The question: at which strain along [010] under uniaxial stress does the minimum direct gap of ZrHfTi2O8 (Pm) reach 4.65 eV, within 0.01 eV? We answer it with HSE06+D3(BJ) calculations in the unnamed code. Before these calculations, the structures had been relaxed with PBEsol. Runs are possible only at -0.75, 0, +0.75 and +1.5 %.

The first run is at +1.5 %. It gives 4.55 eV. As the first run was made at an end of the range and fell short, there is just one direction left to explore. Trying 0 % gives 4.74 eV. Draw a straight line through the last two points. It hits the target near +0.71 %. The next run is at +0.75 % and gives 4.65 eV. This meets the target of 4.65 eV. The search took three runs.